Which of 8 crystals of space group P-4m2 has a mean nearest-neighbour distance of 2.3650 Å, within 0.0300 Å? I calculate the mean nearest-neighbour distance with LDA in CP2K, one candidate at a time.

The table gives the known mean atomic mass of each candidate.

| candidate | mean atomic mass (u) |
|---|---|
| ZrTiCo2Bi2 | 112 |
| Ni2BrN | 53 |
| Cd2TeS | 96 |
| CsKMgSe2 | 71 |
| ZrTi3O8 | 30 |
| Cd3HgTe4 | 131 |
| Zn3CdS4 | 55 |
| Zn3CdSe4 | 78 |

Among crystals of space group P-4m2, those with a higher mean atomic mass have mostly shown a larger mean nearest-neighbour distance in earlier results. I relied on this when selecting candidates. CsKMgSe2 comes first, and its mean nearest-neighbour distance is 2.9553 Å. The result is too high. I move to a lower mean atomic mass and try ZrTi3O8 (30 u), which gives 1.9446 Å. A straight line through the last two results puts the target at a mean atomic mass of about 47 u. Of the remaining candidates, Ni2BrN comes nearest (53 u), and it gives 1.9704 Å. The last result falls short, so I turn to Zn3CdS4, whose mean atomic mass of 55 u is higher. This gives 2.3295 Å. I am ending the search without a match. From the results so far and the rule that guided the search, the crystal I want should have a mean atomic mass between 55 u and 71 u, but none of the untried candidates falls in that range. The closest result was that of Zn3CdS4, at 2.3295 Å.